# Picking a crystal by density among crystals of space group P-6m2

Task: among 15 crystals of space group P-6m2, find one with a density of 6.977 g/cm³, within 0.300 g/cm³. Each candidate is calculated separately with optB88-vdW in CP2K 2026.2. The mean atomic mass of each candidate is already known and is listed below:

\begin{tabular}{lr}
\hline
candidate & mean atomic mass (u) \\
\hline
TaNbCN & 74.97 \\
Y4AsPS3 & 61.97 \\
ZnSi4PbN2 & 51.62 \\
TaW3S8 & 82.41 \\
Sc2AlSb3 & 80.36 \\
TaReSe4 & 113.84 \\
HfWC2 & 96.59 \\
InSe & 96.90 \\
TaWS4 & 82.17 \\
TiMo3Te8 & 113.04 \\
Zn4As2Se & 70.05 \\
WMoS4 & 68.01 \\
Sc2AlP3 & 34.97 \\
MoSnS4 & 57.15 \\
Ca5ZnO6 & 30.15 \\
\hline
\end{tabular}

Earlier results for crystals of space group P-6m2 show that those with a higher mean atomic mass mostly have a higher density, and this guides the choice.

1. We start with Sc2AlSb3. Its density comes out as 5.162 g/cm³.
2. Too low. A higher mean atomic mass is needed, so InSe (96.90 u) is next, giving 5.221 g/cm³.
3. Since the result is too low, we pick a crystal with a higher mean atomic mass, namely TaReSe4 (113.84 u), and get 8.598 g/cm³.
4. The last two results, joined by a straight line, point to a mean atomic mass of about 105.71 u. Of those left, TiMo3Te8 with 113.04 u is nearest. It yields 6.739 g/cm³.

Since the result lies within the tolerance, the search is over and this crystal is the one sought.